### Finding a crystal with a given product of resistivity and mean free path among crystals of space group R3m

Which of 10 crystals of space group R3m has a product of resistivity and mean free path of 26.9 ×10⁻¹⁶ Ω m², to within 0.7 ×10⁻¹⁶ Ω m²? Calculations with r2SCAN in the unnamed plane-wave code, one candidate at a time, answer this.

From previous calculations, the volume per atom of each candidate is as follows.

\begin{tabular}{lr}
\hline
candidate & volume per atom (Å³) \\
\hline
TiVC & 11.99 \\
ZrNbMoC2 & 13.26 \\
Nb2AlC & 14.55 \\
TaNbMoC2 & 12.38 \\
ZrAs & 20.48 \\
TiNbCN & 10.43 \\
TaMoCN & 10.83 \\
NbVCS & 12.77 \\
WMoC & 12.36 \\
RuWN & 11.62 \\
\hline
\end{tabular}

For crystals of space group R3m, previous results suggest that the product of resistivity and mean free path is usually larger when the volume per atom is larger. This steers the search.

The search begins with TiNbCN, giving 8.5 ×10⁻¹⁶ Ω m².

The result is too low. Choosing a larger volume per atom, we take Nb2AlC, whose volume per atom is 14.55 Å³, and get 13.2 ×10⁻¹⁶ Ω m².

Since the value is too low, a crystal with a larger volume per atom comes next. That is ZrAs, at 20.48 Å³, and it yields 55.1 ×10⁻¹⁶ Ω m².

Outcome: no match. The volume per atom being sought should lie between 14.55 Å³ and 20.48 Å³, judging by the results and the rule behind the search, yet no untried candidate has a volume per atom in that interval. The best we managed was 13.2 ×10⁻¹⁶ Ω m², for Nb2AlC.